Which of 10 films that contain iron has a net spin moment per atom of 2.175 μB, within 0.060 μB? To answer this, candidates are calculated one after another using r2SCAN in the unnamed plane-wave code. Each structure had already been relaxed with PBE, and these calculations were performed on the resulting geometries.

The density of states near the Fermi level of each candidate is known from earlier calculations and is listed below.

| candidate | crystal structure | film | DOS within 0.2 eV of the Fermi level (states/eV per atom) |
|---|---|---|---|
| MnFe2Co(010) | Imm2 | 8.1 Å | 0.80 |
| Mn2Fe3Ni5(101) | – | 10 Å, Mn at the surface | 0.63 |
| Al2Fe3Ni5(101) | – | 10 Å, Al at the surface | 0.52 |
| MnFeB8(110) | P2/m | 7.5 Å | 0.22 |
| Fe2Ni9Pt(0001) | P-3m1 | 18.6 Å | 0.70 |
| Fe3Co2(0001) | R-3m | 8.2 Å | 0.63 |
| Fe6CoPd(010) | – | 8 Å, Pd at the surface | 0.72 |
| Fe3CoPd(0001) | – | 8 Å, Pd at the surface | 0.67 |
| Fe3CoNi(0001) | – | 8 Å, Ni at the surface | 0.70 |
| MnFe6(001) | C2/m | 11.3 Å | 0.78 |

For films that contain iron, previous results indicate that the net spin moment per atom is mostly larger where the density of states near the Fermi level is higher, and the search makes use of this.

First to be calculated is MnFeB8(110), with a net spin moment per atom of 0.126 μB.

Since the result is below the target, Mn2Fe3Ni5(101) is chosen next for its higher density of states near the Fermi level of 0.63 states/eV per atom. Its result is 1.975 μB.

A straight line through the two most recent results gives an estimated density of states near the Fermi level of 0.67 states/eV per atom for the target. Fe3CoPd(0001), whose density of states near the Fermi level of 0.67 states/eV per atom is the nearest available, gives 2.194 μB.

This is the crystal that was sought, and the search ends here.